V6PdPt (P4/mmm): finding the biaxial strain in the (001) plane that gives a wanted strain normal to the plane

The aim here is to find the biaxial strain in the (001) plane at which V6PdPt (P4/mmm) has a strain normal to the plane of 1.0 %, to within 0.1 %. The runs were done with MACE-MPA-0 in MACE 0.3.16. Bear in mind that we can only look at -1, -0.5, +0.5 and +1 %, since those are the settings for which runs can be done here.

Starting from +0.5 %, the first result is -0.7 %. The value so far is too low. Since a crystal that is stretched in a plane usually gets thinner across it, the next setting to try is -1 %, which gives 1.5 %. A straight-line estimate through the last two runs lands at about -0.66 %. Since -0.5 % is the nearest available setting, that was run next, giving 0.8 %. Neither -1 % nor -0.5 % gives a result within the tolerance, although these two neighbours enclose the target of 1.0 %. A straight line between their results reaches the target near -0.64 %. The best available setting is -0.5 %, which gives 0.8 %.